Volume per atom of InAs (wurtzite) as a function of strain along [1-100] under uniaxial stress

We search for the strain along [1-100] under uniaxial stress that brings the volume per atom of InAs (wurtzite) to 30.414 Å³ within 0.030 Å³, using PBE in SIESTA. We can run calculations only at -2, -1, 0, +1 and +2 %.

We start at 0 % and obtain 30.161 Å³. The current result is too low, and stretching a crystal usually gives it more volume. The search therefore tries +2 % next and obtains 30.435 Å³. The result lies within the tolerance, which ends the search after two runs. Interpolation places exactly 30.414 Å³ at about +1.85 %.